# What pressure gives NaBr (rock salt) the Young's modulus we want?

The aim is to find the pressure that gives NaBr (rock salt) a Young's modulus of 37.38 GPa, within 1.00 GPa. This is worked out with a series of calculations using PBEsol in Quantum ESPRESSO. The choice is limited to the settings that can actually be calculated, namely 0, 2, 4 and 6 GPa.

We start at 0 GPa and get 30.63 GPa.

The opening run sat at one end of the range of settings, and its value was too low. With only one direction left to explore, we move to 2 GPa, which produces 38.06 GPa.

This meets the target of 37.38 GPa within the tolerance, so no further runs are needed. In all, the search took two runs.

An interpolation between the runs suggests that exactly 37.38 GPa would come at about 1.82 GPa.